Pressure as a control on the lattice parameter c of AlB5N6 (P-6m2)

For AlB5N6 (P-6m2), the question is which pressure yields a lattice parameter c of 18.681 Å within 0.080 Å. Calculations with PBE+D3(BJ), carried out in GPAW, provide the answer. No settings other than 0, 0.5, 1 and 2 GPa were considered in the runs.

The search opens with a run at 0 GPa, which gives 19.452 Å. The current value is too high, and the physics offers a clear guide here: pressure usually shortens the lattice parameters. Following this, the search turns to 1 GPa, where the value is 18.919 Å. The direction was correct, though the step was not large enough. At 2 GPa, further on, the value is 18.515 Å. Between the adjacent settings 1 GPa and 2 GPa, the results enclose the target of 18.681 Å, but each lies outside the tolerance, so no setting qualifies. The closest result, 18.515 Å, comes from 2 GPa. A linear estimate puts the crossing at about 1.59 GPa.